A target band gap among crystals that contain aluminium

This search asks which of 16 crystals that contain aluminium reaches a band gap of 6.93 eV, within 0.20 eV. We use r2SCAN in VASP and calculate one candidate at a time. The structures themselves come from an earlier relaxation with PBEsol, not from the method used for the properties. The table below gives the known mean atomic mass of each candidate.

\begin{tabular}{lr}
\hline
candidate & mean atomic mass (u) \\
\hline
Y4AlInN6 (P3m1) & 48.46 \\
VAlFe2 (Heusler) & 47.40 \\
Al3GaIn8P12 (P1) & 60.04 \\
AlHO2 (Pnma) & 15.00 \\
Y3AlO6 (R3) & 38.97 \\
Al3In (I4/mmm) & 48.94 \\
SrTiAl2O6 (R32) & 28.54 \\
Y5AlN6 (P-6m2) & 46.30 \\
YAl2InN4 (Pmmm) & 39.21 \\
AlInB2Sb4 (Cm) & 81.31 \\
ScAlN2 (P4/mmm) & 24.99 \\
AlB5As6 (Pm) & 44.21 \\
Al5Ga2InAs6P2 (Pm) & 56.29 \\
Al3GaSe6 (R3) & 62.45 \\
Al4NiAgIr2 (Cmmm) & 82.37 \\
Al4As3P (Amm2) & 45.46 \\
\hline
\end{tabular}

Earlier results for crystals that contain aluminium show that those with a higher mean atomic mass mostly have a smaller band gap. We used this to guide our choice of candidates. The calculation for Al3GaSe6, the first candidate, gives 1.24 eV. This is too low, so we next take a crystal with a lower mean atomic mass: ScAlN2, whose mean atomic mass is 24.99 u. It gives 1.11 eV. With ScAlN2, the value went the wrong way, contrary to what the rule of thumb suggests. Evidently the mean atomic mass alone does not decide the outcome. We carry on. We need to bring the value up, so the next crystal should have a lower mean atomic mass. We pick AlHO2 (15.00 u) and get 6.83 eV. With this result the crystal meets the requirement, and the search stops.